Finding the biaxial strain in its plane that gives SnS2 (single layer) a chosen ionisation energy

At what biaxial strain in its plane does the ionisation energy of SnS2 (single layer) come to 7.048 eV, within 0.020 eV? To answer this, we carried out LDA calculations with GPAW. Only the settings 0, +0.75, +1.5 and +3 % are accessible in these calculations.

At +0.75 %, the first calculation yields 6.936 eV. Because the value is too low and one run gives no direction, we made a second run at +1.5 %. This yields 6.995 eV. The last step went in the right direction but not far enough, so the next run goes further, to +3 %. It gives 7.098 eV. Settings +1.5 % and +3 % are adjacent, and their results enclose the target of 7.048 eV. Neither is close enough, however. The best available choice is +3 %, which gives 7.098 eV. Drawing a straight line between the two results, one would expect the target near +2.27 %.

The following table gives the complete list of runs, kept in the order in which they were done.

```
strain (%),ionisation energy (eV)
0.75,6.936
1.5,6.995
3,7.098
```